## Selecting from crystals that contain germanium by minimum direct gap

Task: among 11 crystals that contain germanium, identify one whose minimum direct gap is 2.4 eV to within 0.1 eV. The minimum direct gap is obtained with PBEsol+U calculations in Quantum ESPRESSO 7.5, one crystal at a time. Before these calculations, the structures were relaxed with PBE. Each candidate's mean atomic mass is already available and is listed here.

| candidate | mean atomic mass (u) |
|---|---|
| Ti3GeO8 (Cmmm) | 28.69 |
| Si3GeO8 (Cmmm) | 23.74 |
| Sr2Si2GeO8 (P4bm) | 33.23 |
| Zr2GeSnO8 (I-42m) | 41.81 |
| SiGeO4 (Cmmm) | 27.45 |
| ZrTiGe2O6 (Fm-3m) | 38.03 |
| TiGeO4 (P-42_1m) | 30.75 |
| SiGeO4 (I4_1md) | 27.45 |
| TiGeO3 (Amm2) | 33.70 |
| TiGeO4 (Cmmm) | 30.75 |
| GeSn3O8 (Cmmm) | 46.40 |

Earlier results for crystals that contain germanium show that those with a higher mean atomic mass mostly have a smaller minimum direct gap. This guides the choice. Candidate 1 is Sr2Si2GeO8, with a minimum direct gap of 3.3 eV. The value is too high. Moving to a higher mean atomic mass, Zr2GeSnO8 (41.81 u) gives 2.4 eV. The result agrees with the target of 2.4 eV within the tolerance, so this is the crystal sought.